This search looks for a crystal with a formation energy of -1.944 eV/atom, within 0.100 eV/atom, among 8 crystals of space group Imma. Each candidate is calculated separately with PBEsol as implemented in VASP.

Known values of the mean atomic mass are available for all candidates and are given in the following table.

| candidate | mean atomic mass (u) |
|---|---|
| Y2HfTiO7 | 46.92 |
| HfMnCo | 97.45 |
| LaZrNO2 | 55.23 |
| ZrTi3N4 | 36.36 |
| ScInN2 | 46.95 |
| CsKPdCl4 | 60.03 |
| InCuAg | 95.41 |
| KHg2 | 146.76 |

Earlier results show that for crystals of space group Imma the formation energy is mostly higher when the mean atomic mass is higher. The choice of candidates follows this trend.

Starting with ScInN2, the calculated formation energy is -0.922 eV/atom.

Since the value exceeds the target, the search moves to a lower mean atomic mass and takes ZrTi3N4 (36.36 u). Its result is -1.897 eV/atom.

With this result the target of -1.944 eV/atom is met within the tolerance, and the search among the crystals ends here.